Crystals of two elements screened for a prescribed bulk modulus

A bulk modulus of 72.03 GPa, within 7.00 GPa, is the target of this search among 9 crystals of two elements. For each candidate, the bulk modulus is obtained from a separate SevenNet-0 calculation in SevenNet. The volume per atom of each candidate, known from earlier calculations, is listed below.

```
candidate           volume per atom (Å³)
CoCu3 (Cmmm)                      11.649
SiGe (P3m1)                       21.871
FePd (WC type)                    14.045
AlAu (R-3m)                       17.502
TiAg3 (Cu3Au type)                17.649
CoW (WC type)                     13.359
MnCu3 (Cmmm)                      12.398
GaN (rock salt)                    9.784
Ta2Co (I4/mcm)                    15.613
```

The choice of candidates is guided by earlier results for crystals of two elements, in which a larger volume per atom mostly goes with a lower bulk modulus.

The first candidate is FePd, for which a bulk modulus of 124.70 GPa is obtained. This result is above the target, so a crystal with a larger volume per atom is taken next: Ta2Co, whose volume per atom is 15.613 Å³. It gives 232.57 GPa. The result for Ta2Co moved away from the target, contrary to the rule of thumb, which shows that the volume per atom is not the only factor. The search is continued. A larger volume per atom is sought in the next candidate because the last result lies above the target. This leads to TiAg3, with 17.649 Å³, which gives 91.01 GPa. The last result exceeds the target. A candidate with a larger volume per atom is therefore calculated: SiGe (21.871 Å³), which yields 70.77 GPa. The search ends here, since this crystal reaches the target of 72.03 GPa within the tolerance after four runs.